The aim is to identify, among 9 crystals of space group Imma, one with a formation energy of −2.23 eV/atom within 0.09 eV/atom. The candidates are calculated one after the other with PBEsol in VASP 6.6.1. Values of the mean atomic mass, known beforehand for every candidate, are collected in the following table.

```
candidate	mean atomic mass (u)
Ta2ZnCdO7	59.2
TiNbCoRu	75.2
ScMnCo	52.9
TiIn	81.3
MnFeNi5Pt	74.9
HfWS4	81.8
PtSnTe4	137.4
Sn2C	83.1
Na2CrPdF7	30.7
```

For crystals of space group Imma, a higher mean atomic mass has mostly been found to go with a higher formation energy in earlier results, and the choice of the next candidate is guided accordingly.

As the first candidate, TiIn is taken. Its formation energy comes out as −0.15 eV/atom.

The value is too high. The next candidate is therefore ScMnCo, whose mean atomic mass is lower, at 52.9 u, and for which −0.28 eV/atom is obtained.

To lower the result, a crystal with a lower mean atomic mass is required, and Na2CrPdF7, with 30.7 u, is selected. It gives −2.26 eV/atom.

The result lies within the tolerance of the target, so this is the crystal that was looked for, and the search is concluded after three runs.